Aim: find which of 10 crystals of space group C2/m reaches a band gap of 3.943 eV, give or take 0.100 eV. Method optB88-vdW, program SIESTA, one crystal at a time. Before these calculations I had relaxed all crystal structures with r2SCAN. I already have the mean atomic mass for each of them:

```
candidate	mean atomic mass (u)
Ga2S3	47
VGaO4	31
TiTaSi4	57
Ta2NbW2C5	88
YScGaN3	41
ScGaO3	33
NbGaO4	38
TaNO	70
Y6ScInN8	50
Ta2Nb3N5	71
```

Among crystals of space group C2/m, a higher mean atomic mass has mostly gone with a smaller band gap in earlier results, so I let the mean atomic mass guide my choice. I begin with Ta2NbW2C5 and get 0.000 eV. The result is too low. Next is YScGaN3, with a mean atomic mass of 41 u, which is lower. It gives 0.698 eV. Too low, so next a crystal with a lower mean atomic mass: ScGaO3, at 33 u. It gives 3.975 eV. This is the crystal I was looking for, and the search ends after three runs.